Tuning the band gap of Si2N2O (Cmc2_1) by biaxial strain in the (001) plane

To find the biaxial strain in the (001) plane that brings the band gap of Si2N2O (Cmc2_1) to 5.19 eV (within 0.02 eV), a series of PBEsol calculations was run in the unnamed code. Only the following settings can be checked: -2.4, -1.6, -0.8 and 0 %.

The first run, at 0 %, gives 4.94 eV.

Run one was made at the end of the range and returned too low a value. That leaves settings on one side only. -1.6 % comes next and gives 5.18 eV. The result meets the target (5.19 eV) within tolerance. Search complete.